Search among crystals that contain tantalum for a target formation energy

A formation energy of -1.1704 eV/atom, within 0.1000 eV/atom, is the target of this search among 14 crystals that contain tantalum. For each candidate, the formation energy is obtained from a separate PBE calculation in SIESTA 5.4.2. The candidates are listed below together with their mean atomic mass, which is known beforehand.

```
candidate   structure  mean atomic mass (u)
Ta5NbC6           P-6                 89.14
Ta2GeSnO8         I-4                 56.77
TaMo3N4         P-3m1                 65.60
TaNb4C5          Amm2                 61.26
LaMg2TaO6        C2/m                 46.45
Ba2ScTaO6        Amm2                 59.66
TaNb3C2N2        Pmm2                 63.96
TiTaVC            R3m                 72.94
Hf2TiTaSi4       Pmmm                 87.27
TiTa7C8          Pmmm                 88.16
Li5Ta4O8        F-43m                 52.15
Ta2NbCo8Mo       P3m1                 85.19
ZrTaN2           P3m1                 75.05
TaPd3          I4/mmm                125.05
```

Candidates are selected using a trend found in earlier results for crystals that contain tantalum: those with a higher mean atomic mass mostly have a higher formation energy.

For Ba2ScTaO6, the first candidate, the calculated formation energy is -3.2798 eV/atom. A higher mean atomic mass is sought in the next candidate because the last result lies below the target. This leads to Ta5NbC6, with 89.14 u, which gives -0.1841 eV/atom. Drawing a straight line through the last two points, the target should sit near a mean atomic mass of 79.75 u. ZrTaN2 is nearest among those left, with 75.05 u, and comes out at -1.1622 eV/atom. This crystal is therefore accepted as the one looked for, and the search is concluded.